Out of 12 crystals that contain tin, one with a transverse speed of sound of 2.83 km/s is sought, within 0.07 km/s. Each candidate is calculated in turn with PBE+D3(BJ) in CP2K 2026.2.

The volume per atom of each candidate is known from earlier calculations:

```
candidate,volume per atom (Å³)
GeSn2C (P-4m2),22.274
SnAs (rock salt),23.863
SnS2 (Fd-3m),23.522
ZnSnO3 (R32),11.847
BaSnO3 (cubic perovskite),14.741
MgSnO3 (R-3),11.736
InSn (NiAs type),29.130
SnSe2 (Fd-3m),26.990
Sn4As3P (Pm-3m),23.290
SnP (rock salt),21.425
GeSn4C3 (P-43m),19.276
SnSeS (Imma),25.234
```

Previous results for crystals that contain tin suggest a link: a larger volume per atom mostly comes with a lower transverse speed of sound. The choice of candidates follows this. The search starts with Sn4As3P, which gives 2.48 km/s. The result is below the target. A crystal with a smaller volume per atom is next, SnP at 21.425 Å³, and it gives 2.77 km/s. This crystal is the one that was looked for, and the search ends after two runs.